This search looks among 12 crystals of space group Pmm2 for one whose density of states near the Fermi level is 0.41 states/eV per atom within 0.01 states/eV per atom, calculating candidates one by one with PBE in GPAW 26.7.0. All structures had previously been relaxed with LDA, a different method from the one used for the properties.

The following table collects the mean atomic mass, which is known in advance for all candidates.

| candidate | mean atomic mass (u) |
|---|---|
| ZrTa3Si4 | 93.30 |
| Cu3Au3Sb2 | 128.13 |
| Cu3Pd3Sb2 | 94.18 |
| HfTa2NbSi4 | 93.20 |
| ZrTi3Si4 | 43.40 |
| Zn2PdRu | 84.56 |
| Cu3Ag3Sb2 | 94.72 |
| In3Cu3Sb2 | 97.33 |
| Ni3Cu3Sb2 | 76.28 |
| HfTiTa2Si4 | 87.57 |
| Zr2HfTiSi4 | 65.14 |
| HfTiW2Si4 | 88.30 |

Previous results for crystals of space group Pmm2 suggest that their density of states near the Fermi level mostly falls as the mean atomic mass rises, being lower where the mean atomic mass is higher. This relation guided which candidates were tried. Starting with HfTiW2Si4, the calculated density of states near the Fermi level is 0.39 states/eV per atom. This is too low, so a crystal with a lower mean atomic mass comes next: Zn2PdRu, whose mean atomic mass is 84.56 u. It gives 0.70 states/eV per atom. This is too high, so a crystal with a higher mean atomic mass comes next: HfTiTa2Si4, whose mean atomic mass is 87.57 u. It gives 0.41 states/eV per atom. Its value matches the target of 0.41 states/eV per atom within the tolerance, so this crystal is the one the search was looking for.